### Control of the pressure to set the minimum direct gap of AlGaO3 (R-3)

The target is a minimum direct gap of 5.181 eV ± 0.010 eV for AlGaO3 (R-3). The pressure is varied and each setting is evaluated with r2SCAN in GPAW. All structures had been relaxed with PBEsol prior to these calculations. Calculations are available only at the following settings: 0, 1.5, 3 and 4.5 GPa.

An initial run at 0 GPa gives 4.973 eV. With the first result, obtained at the end of the range, lying below the target, the remaining candidates all lie on one side. 1.5 GPa follows and yields 5.045 eV. A straight line through the last two runs reaches the target at about 4.3 GPa. The nearest available setting, 4.5 GPa, gives 5.187 eV. With this result inside the tolerance, the search concludes after three runs.